**Search of crystals of space group Cmcm that contain oxygen for a wanted minimum direct gap**

It was to be found which of 15 crystals of space group Cmcm that contain oxygen reaches a minimum direct gap of 1.896 eV, within 0.200 eV. For this, the candidates were calculated one at a time with PBEsol, using SIESTA 5.4.2. Earlier calculations have already provided the mean nearest-neighbour distance of every candidate. These values are listed here:

| candidate | mean nearest-neighbour distance (Å) |
|---|---|
| RbAuO2 | 2.22 |
| CaSO4 | 1.64 |
| Na2SnO3 | 2.09 |
| BiPO4 | 1.71 |
| LiTaO3 | 1.90 |
| CsCuO | 2.21 |
| Al2SnO5 | 1.90 |
| CdSn2O5 | 2.08 |
| KAuO2 | 2.18 |
| MgSn2O5 | 2.05 |
| Sc2SnO5 | 2.04 |
| MgTi2O5 | 1.89 |
| BaCdSeO | 2.47 |
| MgHf2O5 | 2.01 |
| NaHO | 1.43 |

Earlier results for crystals of space group Cmcm that contain oxygen show that those with a larger mean nearest-neighbour distance mostly have a smaller minimum direct gap, and this was used to guide the choice of candidates. The first candidate taken was CsCuO, and its minimum direct gap came out as 1.205 eV. Too low, so the search moved to a smaller mean nearest-neighbour distance, choosing Na2SnO3 at 2.09 Å. It gave 1.896 eV. With this value the target of 1.896 eV is reached within the tolerance, and this crystal was taken as the answer after two runs.